For MgTl (CsCl type), the volume per atom is varied until the pressure comes within 0.2 GPa of −3.9 GPa, with each setting calculated in VASP at the LDA level. Calculations can be performed only at 22.574, 22.746, 23.399, 23.535 and 24.976 Å³.

The first run is made at 22.746 Å³ and gives −0.3 GPa. Because a smaller volume means a higher pressure and the current value is too high, 23.535 Å³ is chosen for the next run. It yields −2.0 GPa.

A straight line through the last two runs reaches the target at about 24.42 Å³. The nearest available setting, 24.976 Å³, is used next and gives −3.9 GPa. This result is accepted as within the tolerance, and the search is concluded.

The runs are summarized in the following table in chronological order.

| volume per atom (Å³) | pressure (GPa) |
|---|---|
| 22.746 | −0.3 |
| 23.535 | −2.0 |
| 24.976 | −3.9 |